The target is a minimum direct gap of 0.518 eV for InBSbP (R3m), within 0.020 eV. We calculate with r2SCAN+rVV10 in VASP 6.6.1 to locate the biaxial strain in the (0001) plane that gives it. Runs are available at -1.5, 0, +1.5 and +3 % and at no other setting.

The search begins at 0 %, which gives 0.827 eV.

Too high so far. Lacking a direction from a single run, we calculate at −1.5 % and obtain 0.983 eV.

From the last two runs, a linear estimate puts the target at about +3.0 %. The run at +3 %, the nearest available setting, returns 0.526 eV.

With this the search reaches 0.518 eV within the tolerance and stops.